### Mean nearest-neighbour distance across crystals with the Heusler structure

This page tracks a search among 12 crystals with the Heusler structure. The goal is a mean nearest-neighbour distance of 3.002 Å, give or take 0.020 Å. Candidates are calculated one by one with PET-OMat-S in UPET. Known values of mean atomic mass for the candidates:

```
candidate,mean atomic mass (u)
V2RuRe,97.29
ZnNi2Cu,61.58
VGaCo2,59.63
Dy2NiIr,143.98
Mn2ReSi,81.04
Ta2VOs,150.77
NiPt2Ru,137.48
TmInAg2,124.87
TiFe2Sn,69.57
Li2CdSn,61.25
Ru2ReSi,104.11
CdCu2Pb,111.68
```

Earlier results for crystals with the Heusler structure show a trend. Those with a higher mean atomic mass mostly have a larger mean nearest-neighbour distance. We use this to guide the choice. The first candidate is CdCu2Pb. Its mean nearest-neighbour distance comes out as 2.894 Å. Since the value is too low, we look for a higher mean atomic mass. TmInAg2 has 124.87 u. It gives 3.003 Å. This crystal meets the target of 3.002 Å within the tolerance. We stop here, after two runs.